At which biaxial strain in the (0001) plane does the mean nearest-neighbour distance of PbSb2O6 (P-31m) reach 2.066 Å, within 0.002 Å? Calculations with MACE-MPA-0 in MACE are used to answer this. Calculations are available at -4.5, -3, -1.5 and 0 % and at no other settings.

The search opens with a run at 0 %, which gives 2.088 Å. It is known that stretching a crystal usually moves its atoms apart. Given a value that is too high, the search turns to -3 %, where the result is 2.065 Å. The target of 2.066 Å is thereby met within the tolerance, after two runs in all. If the runs are interpolated, the setting for exactly 2.066 Å comes out at about -2.87 %.